Target: a volume per atom of 14.23 Å³ for Ca3BN3 (P4/mmm), within 0.03 Å³. Setting varied: biaxial strain in the (001) plane. Each run is calculated with MS2 in VASP. Runs are available only at the following settings: -3.6, -2.4, -1.2 and 0 %.

The first run, at 0 %, gives 14.70 Å³.

-2.4 % is chosen next because the value is too high and stretching a crystal usually gives it more volume. The calculation returns 14.24 Å³. This is within the tolerance of the target, and the search ends after two runs.